Screening of crystals that contain tin for a target density

This section searches 15 crystals that contain tin for one with a density of 8.25 g/cm³ to within 0.30 g/cm³, calculating the density of each candidate in turn with OFR2 in VASP. Known mean atomic mass of the candidates:

| candidate | structure | mean atomic mass (u) |
|---|---|---|
| MgSn2Bi2 | R-3m | 135.9 |
| MnPd2Sn | Heusler | 96.6 |
| TiPd2Sn | Heusler | 94.9 |
| AuPdSn4 | P4/mmm | 129.7 |
| ScPd2Sn | Heusler | 94.1 |
| InAuSn | half-Heusler | 143.5 |
| Fe3Sn | Cu3Au type | 71.6 |
| SiSn | Pmma | 73.4 |
| AuSn | CsCl type | 157.8 |
| Lu4GeSnTe2 | I-4 | 143.3 |
| SnSiO4 | Pmma | 35.1 |
| Nb3Sn | Pm-3n | 99.4 |
| MnAu2Sn | Heusler | 141.9 |
| FeSn | P6/mmm | 87.3 |
| InCuSn | half-Heusler | 99.0 |

Trend for crystals that contain tin from earlier results: higher mean atomic mass, mostly higher density. The search follows this trend.

SiSn is taken first. Result: 4.58 g/cm³. The value is below the target. The next candidate, AuPdSn4, has a higher mean atomic mass (129.7 u) and gives 9.17 g/cm³. Since the result exceeds the target, the search turns to Nb3Sn, whose mean atomic mass is lower, at 99.4 u. Its result is 9.02 g/cm³. The result is too high. ScPd2Sn, with a lower mean atomic mass of 94.1 u, follows and gives 9.08 g/cm³. Contrary to the rule, ScPd2Sn lies further from the target than the previous candidate, so the mean atomic mass does not determine the result alone. Since the result exceeds the target, the search turns to FeSn, whose mean atomic mass is lower, at 87.3 u. Its result is 8.30 g/cm³. With a deviation from 8.25 g/cm³ inside the tolerance, this crystal is the one sought.